## Finding a crystal with a chosen minimum direct gap among crystals of four elements

For a set of 8 crystals of four elements, the task is to find one with a minimum direct gap of 2.424 eV, within 0.060 eV. Candidates are calculated one by one with MS-B86bl in VASP. Earlier calculations provide the volume per atom of each candidate, as listed below.

| candidate | volume per atom (Å³) |
|---|---|
| YGaCO (P6_3mc) | 13.842 |
| Ba2TiSnO6 (Fm-3m) | 13.719 |
| Ga2InAsP2 (I-4m2) | 23.322 |
| YScCO (P6_3mc) | 15.701 |
| YAlCO (P6_3mc) | 13.557 |
| Ba2HfTiO6 (Fm-3m) | 13.793 |
| Ba2ZrTiO6 (Fm-3m) | 13.998 |
| YInCO (P6_3mc) | 15.920 |

For crystals of four elements, earlier results show that a larger volume per atom mostly goes with a smaller minimum direct gap, and the choice of candidates followed this trend.

The first calculation, for YInCO, gives 1.247 eV. The result is below the target, so we choose a crystal with a smaller volume per atom, namely YAlCO (13.557 Å³). It gives 2.395 eV. The result matches the target of 2.424 eV within the tolerance, so this crystal is the one sought.